I looked for a crystal among 14 crystals of three elements whose band gap is 1.90 eV, allowing 0.07 eV either way, using PBE0 in PySCF 2.15.1 on one candidate at a time. Before these calculations I relaxed the structures with PBEsol. The candidates and their mean atomic masses, which are already known:

```
candidate,mean atomic mass (u)
VRuSb (half-Heusler),91
Cs3RbH4 (Pm-3m),61
AlBN2 (P3m1),16
Cd3HgTe4 (P-43m),131
TiSiC2 (P6_3mc),25
K2AuBi (Cmcm),121
Cd4TeSe3 (Pmm2),102
AlCuSe2 (I-42d),62
Ca3SbAs (Pm-3m),63
CdHgS2 (P-4m2),94
PbTiO3 (cubic perovskite),61
InCuTe2 (I-42d),108
Al4AsP3 (P-4m2),34
KAlTe2 (I4/mcm),80
```

Earlier results for crystals of three elements show that those with a higher mean atomic mass mostly have a smaller band gap. I use this to guide the choice.

My first calculation is for KAlTe2. The result is 3.02 eV.

To bring the value down I go to a higher mean atomic mass: InCuTe2 at 108 u gives 1.35 eV.

Going by a straight line through the last two results, the target lies near a mean atomic mass of 99 u. The closest remaining candidate is Cd4TeSe3, at 102 u, which gives 1.78 eV.

That is too low, so I take a crystal with a lower mean atomic mass: CdHgS2, with 94 u. It gives 1.70 eV.

CdHgS2 did not behave as the rule of thumb predicts and moved the value away from the target. I conclude that the mean atomic mass is not everything and continue. To bring the value up I go to a lower mean atomic mass: VRuSb at 91 u gives 1.86 eV.

This crystal meets the target within the tolerance, and I stopped after five runs.